Here we search for the biaxial strain in the (110) plane that gives SiGe (zinc blende) a volume per atom of 21.92 Å³, within 0.07 Å³, using AM05 in SIESTA. Keep in mind that runs can be done at -1, 0, +1 and +2 % and nowhere in between.

At −1 %, the first result is 21.38 Å³. So far the result is too low. We know that stretching a crystal usually gives it more volume, so we move to +1 % and get 22.05 Å³.

Now the target is enclosed by the runs at −1 % and +1 %. Between them we pick 0 %, which gives 21.71 Å³. The target of 21.92 Å³ lies between the results for 0 % and +1 %, yet both miss the tolerance. We therefore report +1 %, the closer one, with 22.05 Å³. Drawing a line between the two results, we would reach the target near +0.6 %.

The table below lists all runs described above, in the order in which they were made.

\begin{tabular}{lr}
\hline
strain (\%) & volume per atom (Å³) \\
\hline
-1 & 21.38 \\
1 & 22.05 \\
0 & 21.71 \\
\hline
\end{tabular}